A crystal with a wanted change in volume per atom among point defects in crystals that contain selenium

We are given 10 point defects in crystals that contain selenium and need one with a change in volume per atom of −2.08 %, to within 0.07 %. Candidates are calculated one by one using PBE+D3(BJ) in the unnamed code.

Here are the candidates together with their distance to the site's neighbours, taken from earlier calculations.

```
candidate,crystal structure,defect,mean distance to neighbours (Å)
ZrHfSe2S2,P3m1,"Cl-doped, cell of 24 atoms",2.66
NbSnSeS3,P3m1,"Ta-doped, cell of 24 atoms",2.50
InSe,P6_3/mmc,"Sn-doped, cell of 32 atoms",2.78
Pt5Se8S2,P-3m1,"Cl-doped, cell of 60 atoms",2.56
BiSbTe2Se,R3m,14.3% As,2.97
Ga4Te3Se,P-3m1,"P-doped, cell of 48 atoms",2.34
HfSeS,P-3m1,"I-doped, cell of 48 atoms",2.92
NbWTeSe3,P3m1,"V-doped, cell of 24 atoms",2.61
GaInTeSe,Cm,"Sb-doped, cell of 32 atoms",2.73
Ga3InSe2S2,P3m1,"Al-doped, cell of 32 atoms",2.35
```

Since earlier results for point defects in crystals that contain selenium show that a larger distance to the site's neighbours mostly comes with a larger change in volume per atom, the distance to the site's neighbours serves as a guide.

1. We begin with Cl-doped Pt5Se8S2 and obtain 0.36 %.
2. To bring the result down, the search picks a crystal with a smaller distance to the site's neighbours: Al-doped Ga3InSe2S2 (2.35 Å). It gives −1.24 %.
3. To bring the value down, P-doped Ga4Te3Se is calculated (distance to the site's neighbours 2.34 Å, smaller): −2.09 %.

Since this crystal meets the target, the search is complete after three runs.